The question here is at which share of Zn replaced by Cd the mean nearest-neighbour distance of ZnO (zinc blende) reaches 2.02 Å, within 0.01 Å. I answer it with calculations using MACE-MPA-0+D3(BJ) in MACE. For reference, the settings that can be run are 0, 25, 50, 75 and 100 %. Values in between cannot be computed directly.

The run at 75 % comes out at 2.08 Å. That is too high. With one run it is not yet clear which way to go, so a second run is made at 50 %. It gives 2.05 Å. From the last two runs, a linear estimate gives 25 %. The closest setting available is 25 %, and it gives 2.02 Å. With this result inside the tolerance, the search is complete after three runs.